### Finding the pressure that gives V2CO (R-3m) the wanted lattice parameter c

The question is simple to state: what pressure gives V2CO (R-3m) a lattice parameter c of 14.3803 Å, to within 0.0050 Å? Calculations with LDA in CP2K 2026.2 provide the answer. For this question, I am limited to 0, 1.5, 3 and 6 GPa.

The first run, at 0 GPa, gives 14.4365 Å.

My result is too high at this point. Since pressure usually shortens the lattice parameters, the next setting should be 3 GPa. It gives 14.3827 Å. That is close enough to the target of 14.3803 Å, and I stop after two runs.